### Which of the crystals of four elements has the wanted elastic constant C44?

Which of 13 crystals of four elements has an elastic constant C44 of 73.25 GPa, within 5.00 GPa? We calculate the elastic constant C44 with SevenNet-l3i5 in SevenNet 0.13.0, one candidate at a time. The volume per atom of each candidate is known from earlier calculations and is listed below.

<table>
<tr><th>candidate</th><th>structure</th><th>volume per atom (Å³)</th></tr>
<tr><td>Ba3CdP2O</td><td>P4/mmm</td><td>32.7</td></tr>
<tr><td>Mn2CoIrGe2</td><td>P-6m2</td><td>13.5</td></tr>
<tr><td>Ti3Co3SiGe2</td><td>P-6</td><td>13.5</td></tr>
<tr><td>Y4MgScFe2</td><td>R-3m</td><td>23.5</td></tr>
<tr><td>K3Ta2NbO9</td><td>P-3m1</td><td>13.2</td></tr>
<tr><td>AlGa3In2P6</td><td>P3m1</td><td>22.6</td></tr>
<tr><td>AlNiPtIr</td><td>R3m</td><td>14.0</td></tr>
<tr><td>TiTaVC3</td><td>P3m1</td><td>10.2</td></tr>
<tr><td>BaCeO2F2</td><td>R3m</td><td>17.0</td></tr>
<tr><td>Ba2HfMnO6</td><td>P4/mmm</td><td>13.8</td></tr>
<tr><td>ZnHg4Te4Se</td><td>I-4</td><td>34.1</td></tr>
<tr><td>Gd2TiAlO6</td><td>P4/mmm</td><td>11.2</td></tr>
<tr><td>Mn2Ni4HgSi</td><td>R-3m</td><td>12.7</td></tr>
</table>

For crystals of four elements, a larger volume per atom has mostly gone together with a lower elastic constant C44 in earlier results, and this helps us decide which candidate to try. For Ba3CdP2O, the first candidate, the calculated elastic constant C44 is 7.62 GPa. The value falls short of the target, so we go to a smaller volume per atom. For Y4MgScFe2 (volume per atom 23.5 Å³), the result is 7.42 GPa. The result for Y4MgScFe2 went the wrong way, despite the rule of thumb. The volume per atom alone does not settle the question, so we keep searching. Since the result is below the target, we look for a smaller volume per atom. AlNiPtIr, at 14.0 Å³, gives 6.08 GPa. For AlNiPtIr, the value moved away from the target, contrary to the rule of thumb. This shows that the volume per atom does not decide everything, and we continue. Since the result is below the target, we look for a smaller volume per atom. TiTaVC3, at 10.2 Å³, gives 191.44 GPa. Drawing a straight line through the previous two points, the target should be near a volume per atom of 12.6 Å³. The nearest remaining candidate is Mn2Ni4HgSi, at 12.7 Å³, which gives 22.78 GPa. The linear estimate from the last two results is a volume per atom of about 12.0 Å³. The closest remaining candidate is Gd2TiAlO6, with 11.2 Å³, and it yields 73.14 GPa. The search ends here, as this crystal matches what we were looking for.